The task: among 15 sheets that contain selenium, find one with an effective hole mass of 0.62 mₑ, within 0.09 mₑ. Each candidate takes a PBE+D3(BJ) calculation in VASP, run one after another. Earlier calculations give the band gap of each candidate:

```
candidate            form  band gap (eV)
BiSb5Te6Se3  single layer          0.679
WMoSe3S          3 layers          0.792
ZrHfSe4          2 layers          0.308
Sn5SeS9          2 layers          1.108
Zr3Se2S4     single layer          0.703
Al2SeS       single layer          2.069
Y2Bi2Te3Se3  single layer          1.375
Sb6Te6Se2S       2 layers          0.376
GaIn5Se5S    single layer          1.659
Al2TeSe      single layer          1.555
WSe2             3 layers          1.096
Bi2SeS2      single layer          1.030
GeSn3Se4S4   single layer          0.573
WMo2Se4S2    single layer          1.624
Hf2SeS3          2 layers          0.766
```

In earlier results for sheets that contain selenium, the effective hole mass mostly rises with the band gap, so a larger band gap points to a larger effective hole mass. This guides our choice.

We start with Hf2SeS3. Its effective hole mass comes out as 0.22 mₑ.

The result is below the target, so we move to a larger band gap. The crystal Bi2SeS2, at 1.030 eV, gives 0.69 mₑ.

This crystal meets the target within the tolerance, and the search ends after two runs.